The question is which pressure gives LiI (rock salt) a lattice parameter a of 5.783 Å, allowing a deviation of 0.020 Å. I answer it with VASP, at the PBEsol level. I can only run calculations at the following settings: 0, 1.5, 3 and 6 GPa.

The first run, at 6 GPa, gives 5.564 Å. With the value too low at this point, I use the fact that pressure usually shortens the lattice parameters. Accordingly I run 1.5 GPa next, which gives 5.790 Å. This result lies close enough to 5.783 Å, and the search ends after two runs.